The question was which of 8 crystals that contain tin came to a maximum zone-centre phonon frequency without LO shift of 459.33 cm⁻¹, within 30.00 cm⁻¹. Candidates were calculated one after the other with PET-OMAD-S in UPET 0.3.1. The table below records the volume per atom of the candidates, taken from earlier calculations.

| candidate | structure | volume per atom (Å³) |
|---|---|---|
| LiAuSn2 | P-3m1 | 21.96 |
| Si5Sn | P-3m1 | 22.12 |
| Si2Ge2Sn | R3m | 23.52 |
| SnC7 | P-43m | 7.95 |
| Si4GeSnN8 | Pm | 11.72 |
| Si2GeSnC2 | Cm | 15.12 |
| BaSrCa2Sn2 | Pmn2_1 | 35.10 |
| Ge3SnTe4 | C2/m | 26.86 |

Previous results for crystals that contain tin had shown that the maximum zone-centre phonon frequency without LO shift was mostly lower where the volume per atom was larger. This was used to pick candidates.

First candidate: Si2GeSnC2. Its maximum zone-centre phonon frequency without LO shift came out as 769.68 cm⁻¹. Too high, so a crystal with a larger volume per atom was taken next: Si5Sn (volume per atom 22.12 Å³). It gave 469.30 cm⁻¹. Its result lay within the tolerance, so this was the crystal looked for. The search ended after two runs.